Task: find which of 13 crystals of space group I4/mmm had a maximum zone-centre phonon frequency without LO shift of 452.21 cm⁻¹, within 20.00 cm⁻¹. The maximum zone-centre phonon frequency without LO shift was calculated with PBEsol in VASP, one candidate at a time.

The mean atomic mass of each candidate was already known:

```
candidate    mean atomic mass (u)
CoAuSn                      124.9
SnPb2S3                     104.9
LuAg2                       130.2
MgN2                         17.4
Na2HgSe2                     80.9
Sc2InN3                      41.1
BaRh2P2                      81.0
K3BrCl2                      44.7
GaPb2                       161.4
Ni2Au                       104.8
Nb2Mo3                       94.7
V2Sn                         73.5
Sr2Mg3As2O2                  47.8
```

The next candidate was chosen using earlier results for crystals of space group I4/mmm, in which a higher mean atomic mass mostly came with a lower maximum zone-centre phonon frequency without LO shift. First candidate: V2Sn. Its maximum zone-centre phonon frequency without LO shift came out as 275.88 cm⁻¹. Since the value was too low, the next candidate needed a lower mean atomic mass. Sr2Mg3As2O2, at 47.8 u, was run and gave 464.74 cm⁻¹. Its result lay within the tolerance, so this was the crystal looked for. The search ended after two runs.